### ZrHfO4 (I4_1/a): mean nearest-neighbour distance controlled by biaxial strain in the (001) plane

For ZrHfO4 (I4_1/a), the biaxial strain in the (001) plane is sought at which the mean nearest-neighbour distance comes to 2.068 Å (within 0.001 Å). The runs use PBEsol in VASP. The accessible settings are limited to -1, -0.5, 0, +0.5 and +1 %.

The first run, at -1 %, gives 2.050 Å. The result so far is too low. As stretching a crystal usually moves its atoms apart, the search moves to 0 %, which yields 2.060 Å.

By a straight line through the last two points, the target lies at about +0.80 %. +1 % is nearest and gives 2.069 Å. The target 2.068 Å is met within the tolerance, and the search ends.